We are looking among 10 crystals that contain zinc for one with a band gap of 4.830 eV, to within 0.100 eV. Each candidate is calculated separately with evGW0@r2SCAN in VASP. The atomic positions and cell shapes used here were obtained earlier with PBEsol. The candidates and their known mean atomic mass are listed in the table below.

```json
[
  {"candidate": "Zn2GeO4 (spinel)", "mean atomic mass (u)": 38.2},
  {"candidate": "ZnCd3Te4 (Cm)", "mean atomic mass (u)": 114.1},
  {"candidate": "MgZnGeO4 (Imma)", "mean atomic mass (u)": 32.3},
  {"candidate": "Mg3ZnGe2O8 (R-3m)", "mean atomic mass (u)": 29.4},
  {"candidate": "Zn3SeS2 (P6_3mc)", "mean atomic mass (u)": 56.5},
  {"candidate": "Mg3ZnTe4 (Cm)", "mean atomic mass (u)": 81.1},
  {"candidate": "MgZnCd2Te4 (Cm)", "mean atomic mass (u)": 103.1},
  {"candidate": "Mg2ZnCdTe4 (Cm)", "mean atomic mass (u)": 92.1},
  {"candidate": "ZnAlGaO4 (Imma)", "mean atomic mass (u)": 32.3},
  {"candidate": "ZnHgSeS (P3m1)", "mean atomic mass (u)": 94.3}
]
```

Earlier results tell us that for crystals that contain zinc, the band gap is mostly smaller when the mean atomic mass is higher. That guides the choice here.

1. We start with Zn3SeS2, which gives 3.227 eV.
2. Since we fell short, we look for a lower mean atomic mass. Mg3ZnGe2O8, at 29.4 u, gives 5.420 eV.
3. Fitting a straight line to the last two results gives an estimated mean atomic mass of 36.7 u. Zn2GeO4, at 38.2 u, is the best match left. It yields 3.966 eV.
4. The result is below the target. We move to a lower mean atomic mass and pick MgZnGeO4 (32.3 u), which gives 4.795 eV.

That meets the target of 4.830 eV within the tolerance, and the search stops here.